Target: a mean nearest-neighbour distance of 2.1008 Å for Sr2TiNbO6 (I4/m), to within 0.0008 Å, by varying the strain along [100] under uniaxial stress. Calculations were done with PBEsol in VASP 6.6.1. The settings open to us are limited to -2, -1, 0, +1 and +2 %.

The first run, at 0 %, gives 2.1112 Å. So far the result is too high, and stretching a crystal usually moves its atoms apart. That points to -1 %, which gives 2.1058 Å. From the last two runs, a linear estimate gives roughly -1.9 %. The run at -2 %, the closest available, yields 2.1009 Å. That falls within the tolerance, which ends the search after three runs.